At which biaxial strain in the (0001) plane does the volume per atom of TiCo6Mo (P-6m2) reach 11.1 Å³, within 0.1 Å³? I answered this with SevenNet-l3i5 calculations in SevenNet 0.13.0. I have -3, -2, -1 and 0 % to choose from when setting up runs, and nothing in between.

At 0 % the result is 11.5 Å³. The result so far is too high. Since stretching a crystal usually gives it more volume, I moved to -1 %, which gives 11.4 Å³. Not far enough yet, so the next run is further along at -3 %, which gives 11.1 Å³. This lies within the tolerance, which ends the search after three runs.